**Selecting from crystals of space group P-4m2 a crystal of given density**

The question here is which of 16 crystals of space group P-4m2 has a density of 4.11 g/cm³, within 0.10 g/cm³. The density is calculated with PBE+D3(BJ) in SIESTA 5.4.2, for one candidate at a time.

Each candidate's mean atomic mass is known beforehand, as the following table shows.

\begin{tabular}{lr}
\hline
candidate & mean atomic mass (u) \\
\hline
MgZnSe2 & 61.9 \\
MgZnO2 & 30.4 \\
MgCu2Se2 & 61.9 \\
Ga2BiAs & 105.8 \\
Al6AsP5 & 32.6 \\
GaInAs2 & 83.6 \\
Hg2TeSe & 151.9 \\
Ga2AsN & 57.1 \\
Al2SbP & 51.7 \\
ZnCdO2 & 52.4 \\
MgCdTe2 & 98.0 \\
Cd2SO & 68.2 \\
Ga2SbP & 73.0 \\
Ga4Sb2AsP & 78.5 \\
Ga2SbAs & 84.0 \\
ZnCdSe2 & 83.9 \\
\hline
\end{tabular}

For crystals of space group P-4m2, earlier results suggest a simple guide: a higher mean atomic mass usually comes with a higher density. The choice of candidates follows this rule.

The first candidate is Cd2SO, whose density comes out as 5.52 g/cm³. This is too high, so a crystal with a lower mean atomic mass comes next: Al6AsP5, whose mean atomic mass is 32.6 u. It gives 2.60 g/cm³. Taking the last two results as lying on a straight line, one expects the target near a mean atomic mass of 51.0 u. We therefore calculate Al2SbP, whose mean atomic mass of 51.7 u is the closest left, and obtain 3.49 g/cm³. The value is below the target, and the next candidate is therefore MgZnSe2, whose mean atomic mass of 61.9 u is higher. Its result is 4.12 g/cm³. This meets the target 4.11 g/cm³ within the tolerance, and the search among the crystals concludes after four runs.